## Which share of Sr replaced by La gives Sr3In (Fm-3m) the wanted density

This search sought the share of Sr replaced by La giving Sr3In (Fm-3m) a density of 6.26 g/cm³, within 0.10 g/cm³. All runs used RPBE with SIESTA. Runs were possible only at 0, 33.3, 66.7 and 100 %.

Run 1 was made at 0 % and gave 3.74 g/cm³.

The search opened at an extreme setting. The value there was under the target, so the next run moved inward to 66.7 %, which yielded 5.39 g/cm³.

The result moved toward the target but fell short. A run further on, at 100 %, gave 6.30 g/cm³.

The result fell inside the tolerance, so no further runs were made. The search took three runs.

An interpolation between the runs placed an exact value of 6.26 g/cm³ at about 98.5 %.